The pressure that brings Ni2HN (P-4m2) to the wanted mean nearest-neighbour distance

You want to know what pressure brings the mean nearest-neighbour distance of Ni2HN (P-4m2) to 1.70 Å, give or take 0.01 Å. I find out with PBEsol in VASP 6.6.1. I can run the calculations at 0, 4, 8 and 16 GPa and at no other settings.

Starting at 0 GPa, I get a value of 1.73 Å. The value so far is too high. Since pressure usually brings the atoms closer together, I move to 4 GPa, which gives 1.72 Å. That is the right direction, but not yet far enough. At 8 GPa, further on, I get 1.70 Å. This meets the target 1.70 Å within the tolerance, so no further runs are needed.